A crystal with a target effective hole mass among crystals that contain hafnium

I searched 10 crystals that contain hafnium for an effective hole mass of 0.673 mₑ, with a tolerance of 0.050 mₑ, calculating one candidate at a time with PBE in CP2K. Earlier calculations give the minimum direct gap of each candidate, listed in the table below.

```
candidate     structure  minimum direct gap (eV)
HfSO              P2_13                      3.6
HfTi3O8              Cm                      2.6
RbLaHf2S6        P4/mmm                      0.9
HfZn2SiO6            R3                      3.4
ZrHf3O8              P1                      4.3
HfSi2GeO8          Imm2                      2.3
Hf2SN2         P6_3/mmc                      2.0
RbLaZrHfO6           Cm                      3.6
HfTiO4             R-3m                      1.8
Zr3Hf3Ge2O16         C2                      4.3
```

In earlier results for crystals that contain hafnium, the ones with a larger minimum direct gap mostly had a larger effective hole mass, which is what I used here.

1. The first run, on HfZn2SiO6, gives 1.333 mₑ.
2. This is too high, so a crystal with a smaller minimum direct gap is next: HfTiO4, with 1.8 eV. It gives 0.657 mₑ.

This crystal is the one I was searching for.